For Rb2PtC2 (P-3m1), the biaxial strain in the (0001) plane yielding a density of 4.93 g/cm³ to within 0.02 g/cm³ is sought. PET-OMat-S calculations with UPET 0.3.1 are used for this purpose. Only the settings -1.5, 0, +1.5 and +3 % were accessible to the calculations.

A value of 4.78 g/cm³ results from the initial calculation at 0 %. The current value was too low. Given that stretching a crystal usually lowers its density, a run at −1.5 % was carried out, and 4.92 g/cm³ was found. The target of 4.93 g/cm³ is thus met within the tolerance, and no further runs were required.